Calculations with PBEsol in the unnamed code are used to determine the biaxial strain in the (001) plane at which Si4Ge3SnC2 (Cm) has an in-plane stress of -3.263 GPa, to within 0.400 GPa. It should be kept in mind that the calculations were restricted to -2, -1, +1 and +2 %.

A first calculation at -2 % gives a value of -4.163 GPa.
The current value is too low, and the physics offers a clear guide here: more stretching needs more tensile stress. Following this, the search turns to -1 %, where the value is -2.086 GPa.
It is not possible to reach -3.263 GPa within the tolerance with the available settings. The two neighbouring settings -2 % and -1 % give results on either side of it, the closer being -2 % at -4.163 GPa. Taking a straight line between them, the target would correspond to about -1.6 %.